### Setting the ionisation energy of HfTiSe2S2 (single layer) by means of the biaxial strain in its plane

This section determines the biaxial strain in its plane at which HfTiSe2S2 (single layer) has an ionisation energy of 5.59 eV, to within 0.02 eV, using revTPSS calculations in VASP. I took the structures from an earlier relaxation with r2SCAN. I could run the calculations only at the following settings: -1.6, -0.8, 0, +0.8 and +1.6 %.

The first run, at 0 %, gave 5.68 eV. Too high a value and no indication of direction led to a second run, at -0.8 %, which yielded 5.59 eV. Since this value lies within the tolerance, no further runs were needed, and the search took two runs in total.